The question is at which share of Mo replaced by Ag the lattice parameter b of MoP2 (Cmc2_1) reaches 11.123 Å, within 0.010 Å. I answered it with HSE06 calculations in the unnamed code. Settings other than 0, 8.33, 12.5 and 25 % cannot be run.

At 25 %, the first run gives 11.334 Å. With the first run at the limit of the range giving a value that was too high, every remaining setting lies on one side of it. Next in line was 12.5 %, which gave 11.225 Å. The last two runs give a linear estimate of about 0.8 %. The next run is at 0 %, the nearest setting, and gives 11.128 Å. The result is within the tolerance. The search is finished after three runs.